# Target lattice parameter a of Na2Te (antifluorite) and the pressure that yields it

We search for the pressure at which the lattice parameter a of Na2Te (antifluorite) reaches 6.93 Å within 0.02 Å, using PET-OMAD-S calculations in UPET 0.3.1. The available settings are limited to 0, 1.5, 3, 4.5 and 6 GPa.

We start at 0 GPa and obtain 7.25 Å. So far the result is too high. From physics, pressure usually shortens the lattice parameters. This points to 1.5 GPa, and the run gives 7.09 Å. A linear estimate from the last two runs places the target near 3.0 GPa. We run the closest available setting, 3 GPa, and obtain 6.97 Å. A further step in the same direction, to 6 GPa, gives 6.78 Å. We narrow the range between 3 GPa and 6 GPa with a run at 4.5 GPa, which yields 6.87 Å. The search ends without a match. The neighbouring settings 3 GPa and 4.5 GPa bracket the target of 6.93 Å, yet both results lie outside the tolerance. 3 GPa comes closest, at 6.97 Å, and a straight line between the two results crosses the target near 3.6 GPa.